We want the maximum zone-centre phonon frequency without LO shift of FeNi (P4/mmm) to be 155.52 cm⁻¹, within 0.60 cm⁻¹, and vary the strain along [001] under uniaxial stress to get there. The calculations use CHGNet 0.3.0 in the chgnet package. The available settings are -1.5, -0.75, 0, +0.75 and +1.5 %. Runs at other values are not possible.

A first calculation at -0.75 % gives 153.69 cm⁻¹. This is too low, and one run does not show which way to go, so a second run is made at +0.75 %. It gives 162.39 cm⁻¹. The runs at -0.75 % and +0.75 % lie on either side of the target. We choose 0 % between them and obtain 155.12 cm⁻¹. The result falls within the tolerance. No further runs are needed.